At which strain along [111] under uniaxial stress does the maximum zone-centre phonon frequency without LO shift of InP (zinc blende) reach 295.8 cm⁻¹, within 0.2 cm⁻¹? Calculations with PBEsol in ABINIT are used to answer this question. Within this study, a crystal can be computed at -2, -1, 0, +1 and +2 % only.

Starting at 0 % gives a value of 296.2 cm⁻¹.

Too high, then, though one run cannot tell which way to adjust. A second run at -1 % produces 299.7 cm⁻¹.

The step took the value further from the target, so +1 %, on the opposite side, is tried next. It returns 295.0 cm⁻¹.

The search ended without a match. The target of 295.8 cm⁻¹ falls between the results for the adjacent settings 0 % and +1 %, but both miss it by more than the tolerance allows. The nearest result came from 0 %, with 296.2 cm⁻¹. Interpolating linearly between the two suggests the target would be reached at about +0.3 %.